Which of these 14 crystals of space group P3m1 has a maximum zone-centre phonon frequency without LO shift of 348.8 cm⁻¹, give or take 20.0 cm⁻¹? One candidate at a time, SevenNet-l3i5 calculations in SevenNet 0.13.0 answer that. From earlier calculations, the bulk modulus of each candidate is already known:

| candidate | bulk modulus (GPa) |
|---|---|
| Be2Hg2SeS3 | 59.6 |
| MgBe3O4 | 171.0 |
| Al3CoCu | 131.5 |
| SiGe2Sn3 | 55.1 |
| HfTi4CrN6 | 224.7 |
| InCoAu2Bi | 36.8 |
| Hf3W3Si2C4 | 216.5 |
| TiNbAl2Co8 | 185.8 |
| TiTaVC3 | 281.5 |
| Ti3V3Al2C4 | 158.1 |
| In2CO | 94.4 |
| CuAuSnBi | 75.8 |
| Hg3SeS2 | 46.5 |
| TaNbVC3 | 310.9 |

To pick the next candidate, it helps that earlier results for crystals of space group P3m1 show the maximum zone-centre phonon frequency without LO shift mostly rising with the bulk modulus: a higher bulk modulus tends to mean a higher maximum zone-centre phonon frequency without LO shift.

A first run on Hf3W3Si2C4 yields 587.4 cm⁻¹. With the last result too high, Al3CoCu follows (bulk modulus 131.5 GPa, which is lower), and it gives 356.1 cm⁻¹. This crystal matches 348.8 cm⁻¹ within tolerance, which ends the search.